**Search over share of Sc replaced by Ga for a target lattice parameter c of Sc2O3 (R-3c)**

The aim is to find the share of Sc replaced by Ga at which Sc2O3 (R-3c) has a lattice parameter c of 14.0758 Å to within 0.0300 Å. Each run is a PBEsol calculation in VASP. No settings other than 0, 25, 50, 75 and 100 % can be run.

A first calculation at 100 % returns 13.4592 Å.

Since the first run, at the extreme setting, came out too low, the search can only move in one direction. 50 % comes next and gives 13.7444 Å.

The last step did not go far enough. Continuing in the same direction to 25 % yields 13.9864 Å.

The last step helped but fell short. The run at 0 %, further along, gives 14.1533 Å.

Neither 0 % nor 25 % gives a result within the tolerance, although the target of 14.0758 Å lies between them and no setting exists in between. The best is 0 %, with 14.1533 Å. A straight line through both results meets the target at roughly 12 %.